The task is to find the pressure that gives In7Au4Sb (Amm2) a volume per atom of 21.99 Å³, to within 0.05 Å³. The volume per atom is calculated with LDA in SIESTA 5.4.2. The available runs are limited to 0, 1, 2, 3 and 4 GPa.

At 0 GPa, the calculation yields 22.93 Å³.

At this stage the value is too high. Because pressure lowers the volume per atom, the search moves to 2 GPa. The result is 22.44 Å³.

A straight line through the last two runs reaches the target at about 3.8 GPa. The nearest available setting is 4 GPa, and it gives 21.99 Å³.

The result of 21.99 Å³ at 4 GPa meets the target. In total, three runs were needed.